# Searching among crystals that contain magnesium for a given formation energy

Which of the 10 crystals that contain magnesium has a formation energy of −0.9214 eV/atom, within 0.0500 eV/atom? We calculate the formation energy of one candidate after another with PBE in VASP 6.6.1. Each candidate has already had its mean nearest-neighbour distance calculated, and these earlier results are summarised below.

```
candidate     structure  mean nearest-neighbour distance (Å)
Mg2ZnAu3           R-3m                               2.7505
MgCd2       cubic Laves                               3.0621
Mg2Zn5Te6S          R3m                               2.6351
MgZnNiAu         P4/mmm                               2.6440
MgCdTe2             R3m                               2.8344
MgRuO3              R3c                               1.9986
Mg6Te4SeS          C222                               2.6679
MgHgF4             Cmmm                               2.0742
LaMgBN           P4/nmm                               1.9702
Mg2Zn2TeS3         P3m1                               2.4537
```

For crystals that contain magnesium, earlier results indicate that the mean nearest-neighbour distance and the formation energy mostly rise together, with a larger mean nearest-neighbour distance going with a higher formation energy. We let this guide the search. We start with MgCd2 and obtain a formation energy of 0.0009 eV/atom. That is too high, so the next candidate should have a smaller mean nearest-neighbour distance: MgZnNiAu, with 2.6440 Å, which gives −0.2876 eV/atom. The result is too high, so we pick Mg2Zn2TeS3, which has a smaller mean nearest-neighbour distance of 2.4537 Å. Its calculation gives −0.9025 eV/atom. We have therefore found the crystal in question and can stop here.